Calculations with r2SCAN+rVV10 in VASP 6.6.1 are made, one candidate after another, to find which of 9 crystals of space group Cm reaches a band gap of 0.319 eV within 0.070 eV. The crystal structures had previously been relaxed with PBEsol, and these calculations were made on the relaxed structures. The following table gives the mean atomic mass of every candidate, which is available beforehand:

| candidate | mean atomic mass (u) |
|---|---|
| In5BiSb4 | 127.0 |
| Tl5BiSb4 | 171.8 |
| Zn2SnO3 | 49.6 |
| GaInAs2 | 83.6 |
| PbH2O2 | 48.2 |
| Ga5BiSb4 | 104.5 |
| Y3AlGaN5 | 43.3 |
| Si3Ge4Sn3 | 73.1 |
| MgZn2O3 | 33.8 |

Among crystals of space group Cm, a higher mean atomic mass has generally gone together with a smaller band gap in earlier results, and the search makes use of this.

The first candidate is Ga5BiSb4, for which the band gap comes out as 0.000 eV. Since the value is too low, GaInAs2 is calculated next, its mean atomic mass (83.6 u) being lower. The result is 0.311 eV. This value agrees with the target of 0.319 eV within the tolerance, so this crystal is the one sought.